Goal: a strain normal to the plane of 1.02 % ± 0.09 % for NaNiO2 (C2/m), by varying the biaxial strain in the (001) plane. Calculations: r2SCAN, VASP. The available settings are -1.5, -0.75, +0.75 and +1.5 %, and no others.

First, at -0.75 %, the result is 0.49 %.

Value too low. Since a crystal that is stretched in a plane usually gets thinner across it, next: -1.5 %, giving 0.96 %. This is within the tolerance of the target, so the search ends.